The share of Br replaced by I that gives CsPbBr3 (cubic perovskite) a chosen band gap

Runs with PBE in CP2K determine the share of Br replaced by I at which CsPbBr3 (cubic perovskite) has a band gap of 1.68 eV, within 0.02 eV. Only the settings 0, 16.7, 66.7, 83.3 and 100 % are available for this search.

A first run at 100 % returns 1.21 eV. The first result, from a setting at the end of the range, lies below the target. The remaining settings all lie on one side, and the search picks 83.3 % from them. This run returns 1.27 eV. The last step moved the right way but not far enough, so the next run goes further, to 16.7 %. It gives 1.54 eV. Continuing the same way, the search tries 0 %, which yields 1.67 eV. This lies within the tolerance, so the search stops here.

The table that follows collects the runs described above in chronological order.

```
share replaced (%)  band gap (eV)
100                          1.21
83.3                         1.27
16.7                         1.54
0                            1.67
```